### Adjusting the shear strain between [11-20] and [0001] to reach a target band gap in InP (wurtzite)

At which shear strain between [11-20] and [0001] does the band gap of InP (wurtzite) reach 1.205 eV? We allow a tolerance of 0.007 eV and find the answer with DD-PBE0 calculations in the unnamed code. The atomic positions and cell shapes come from an earlier relaxation with HSE06. To answer this, we work with a short list of settings: 0, +1.5, +3 and +4.5 %. No other settings can be used for the runs.

To start, we run the calculation at 0 %. It gives 1.244 eV. With +1.5 %, the next run gives 1.228 eV. We chose this setting because the first run, made at one end of the range, gave a value that was too high, which leaves only the settings on one side. The last two runs define a straight line, and that line reaches the target near +3.7 %. The closest setting on offer is +3 %. It gives 1.192 eV. The search ends without a matching setting. The target of 1.205 eV lies between the results for +1.5 % and +3 %, which are neighbouring settings, but neither result is within the tolerance. The closer of the two is +3 %, with 1.192 eV. A straight line between the two results would reach the target at about +2.5 %.

Here is a summary of each run in this example, in the same order as they were carried out.

| strain (%) | band gap (eV) |
|---|---|
| 0 | 1.244 |
| 1.5 | 1.228 |
| 3 | 1.192 |